We want to find the strain along [001] under uniaxial stress at which TeSe3 (P4/mmm) has a mean nearest-neighbour distance of 2.8406 Å, give or take 0.0008 Å. The runs use LDA in GPAW. The choice is limited to -0.8, 0, +0.8 and +1.6 %. Runs at other settings are not possible.

Our starting point is 0 %, which gives 2.8465 Å. Since the result is too high and the direction is not yet known, a second run follows at +0.8 %, giving 2.8408 Å. That is close enough to the target of 2.8406 Å, and the search stops after two runs.